We look for a crystal among 12 crystals that contain niobium whose mean nearest-neighbour distance is 1.9446 Å, to within 0.0300 Å. Candidates are calculated one by one with MACE-MPA-0 in MACE.

The following table lists the known mean atomic mass of each candidate.

```
candidate            mean atomic mass (u)
NbSbO5 (Cc)                            42
TaNb3O8 (Pmmm)                         49
BaNbIr6Si4 (P6/mmm)                   125
NbGeC2 (P3m1)                          47
TaNbB2O8 (I-4m2)                       35
Nb2GaC (P6_3/mmc)                      67
Ba4Hf3NbO12 (Im-3m)                    68
TaNbIn2Fe4 (R-3m)                      91
TaNb3 (Pm-3n)                         115
Nb2Sn2Pb4O13 (Imm2)                    70
Hf2NbAl3C6 (C2)                        50
Ta2Nb2MoC5 (R-3m)                      70
```

The choice is guided by what earlier results show for crystals that contain niobium: where the mean atomic mass is higher, the mean nearest-neighbour distance is mostly larger as well.

First we calculate Nb2GaC, which gives 2.3573 Å. Since the result exceeds the target, the next choice is TaNbB2O8, whose mean atomic mass of 35 u is lower. It yields 1.5784 Å. A linear estimate from the last two results points to a mean atomic mass of about 50 u. The closest candidate left is Hf2NbAl3C6, at 50 u. It gives 2.2012 Å. Drawing a straight line through the last two results, we expect the target near a mean atomic mass of 44 u. NbSbO5, with 42 u, is the nearest remaining candidate and gives 1.9360 Å. So this is the crystal that was looked for, and no further candidates need to be checked.